This search targets a volume per atom of 13.679 Å³ (within 0.009 Å³) for NiMoP2 (P6_3/mmc) by varying the strain along [0001] under uniaxial stress. All runs use PBE in the unnamed plane-wave code. For this question I was limited to -1.2, 0, +1.2 and +2.4 %.

A first calculation at +1.2 % results in 13.628 Å³. At this point my result was too low. It is known that stretching a crystal usually gives it more volume, so the next setting I chose was +2.4 %, and it yielded 13.681 Å³.

This matches the target of 13.679 Å³ within the tolerance, so I stopped the search after two runs. Interpolated between the runs, the exact value of 13.679 Å³ lies at about +2.35 %.